We ask which of 14 crystals of space group P4_2/mnm has a formation energy of −1.2831 eV/atom, within 0.1000 eV/atom, and calculate the formation energy one candidate at a time with PBEsol in GPAW. The following table collects the mean nearest-neighbour distance of the candidates, taken from earlier calculations.

```
candidate  mean nearest-neighbour distance (Å)
MgTa2O6                                   1.99
BiO2                                      2.22
VO2                                       1.91
SbO2                                      2.13
Nb2CoO6                                   1.98
AsO2                                      1.99
Ga3Os                                     2.45
Au2C                                      2.13
In3Os                                     2.66
In3Fe                                     2.59
Al3Ru                                     2.44
ZnO                                       1.94
MgF2                                      1.99
Ta2ZnO6                                   1.99
```

Earlier work on crystals of space group P4_2/mnm shows the formation energy mostly rising together with the mean nearest-neighbour distance, so candidates with a larger mean nearest-neighbour distance are expected to have a higher formation energy.

For Ta2ZnO6, the first candidate, we obtain a formation energy of −2.5598 eV/atom. Too low. The next candidate, BiO2, has a larger mean nearest-neighbour distance (2.22 Å) and yields −1.0138 eV/atom. Since the value lies above the target, we choose a smaller mean nearest-neighbour distance and calculate SbO2 (2.13 Å), which gives −1.2383 eV/atom. The search therefore ends with this crystal after three runs.